**A target mean nearest-neighbour distance among crystals that contain iron**

The question is which of 13 crystals that contain iron has a mean nearest-neighbour distance of 2.3045 Å. A tolerance of 0.0200 Å is allowed. Each candidate is calculated one at a time with PET-OMat-S in UPET.

The following table shows the mean atomic mass for each candidate. These values are known in advance.

```
candidate,mean atomic mass (u)
FeCo3S8 (R-3),40.8
FePt3 (P4/mmm),160.3
TiFePd (Imma),70.0
Fe9Pt2Ge (Cmmm),80.4
Fe4Co3Pt (Im-3m),74.4
Mn2FeNi5 (Pmmm),57.4
LuFeBi2O6 (R3),74.5
FeRu (P4/nmm),78.5
Fe3TeO6 (R3),39.1
FeCo2Pd (C2/m),70.0
GaFe3 (Cu3Au type),59.3
Mn3Fe4Pt (P4/mmm),72.9
ZnFe2S4 (spinel),43.6
```

We limit the rule to crystals that contain iron. For these, earlier results show that a higher mean atomic mass mostly means a larger mean nearest-neighbour distance. The next candidate is chosen accordingly. Mn2FeNi5 is calculated first. Its mean nearest-neighbour distance is 2.5029 Å. The value is too high. We choose Fe3TeO6, whose mean atomic mass is lower, at 39.1 u. It returns 2.0312 Å. A straight line through the last two results puts the target at a mean atomic mass of about 49.7 u. Among those left, ZnFe2S4 comes nearest, at 43.6 u. It gives 2.2925 Å. The result meets 2.3045 Å. So this crystal is the answer.